A search of crystals of space group Cc for a given band gap

The search covers 10 crystals of space group Cc for a band gap of 0.549 eV ± 0.080 eV. Each candidate is calculated separately with PBE in GPAW.

Earlier calculations give the formation energy for each candidate:

| candidate | formation energy (eV/atom) |
|---|---|
| HfCO4 | −2.11 |
| ScSbTe3 | −0.52 |
| Li2GeSe3 | −0.79 |
| Al2Se3 | −0.84 |
| Hf2SiN4 | −1.25 |
| In4AsP3 | −0.25 |
| SiC3 | 0.65 |
| LiPSe2 | −0.52 |
| TiSi2N4 | −0.95 |
| AlGa2Sb3 | −0.17 |

The choice is guided by earlier results for crystals of space group Cc: where the formation energy is higher, the band gap is mostly smaller. Candidate one, Al2Se3, yields 2.018 eV. To bring the value down, In4AsP3 (formation energy −0.25 eV/atom, so higher) is tried: 0.227 eV. ScSbTe3 follows, chosen for its lower formation energy of −0.52 eV/atom. Result: 0.556 eV. That meets the target within the tolerance. This crystal is the one sought, and the search ends here.